The biaxial strain in the (110) plane is sought at which the mean nearest-neighbour distance of GePb (zinc blende) comes to 2.803 Å, within 0.001 Å. The mean nearest-neighbour distance is calculated with PBE in VASP 6.6.1. The admissible settings are 0, +0.75, +1.5 and +2.25 %, and no others.

Starting at 0 %: 2.791 Å. The value is too low. Given that stretching a crystal usually moves its atoms apart, the appropriate next setting is +1.5 %. The run with +1.5 % gives 2.803 Å. This is within the tolerance, and the search ends.